# Determination of the pressure that yields a prescribed band gap in SrF2 (fluorite)

A sequence of runs with PBE in SIESTA 5.4.2 is carried out to identify the pressure at which the band gap of SrF2 (fluorite) equals 7.187 eV within 0.040 eV. The settings considered here are restricted to 0, 3, 6 and 12 GPa.

The first run, at 0 GPa, yields 6.747 eV.

The first calculation used the setting at one end of the range and gave a value below the target. The search was accordingly restricted to the remaining side, where 6 GPa yielded 7.168 eV.

The result is therefore sufficiently close to the target of 7.187 eV, and no further runs were needed.